Finding the pressure that gives MgO (rock salt) a set volume per atom

Task: find the pressure at which MgO (rock salt) has a volume per atom of 8.84 Å³ ± 0.05 Å³, using PBEsol in the unnamed plane-wave code. Calculations are limited to the settings 0, 5, 10 and 20 GPa.

Starting point: 0 GPa, giving 9.35 Å³. The current result is too high. Because pressure lowers the volume per atom, the step goes to 10 GPa. It gives 8.84 Å³. The result is close enough to 8.84 Å³, and the search ends here.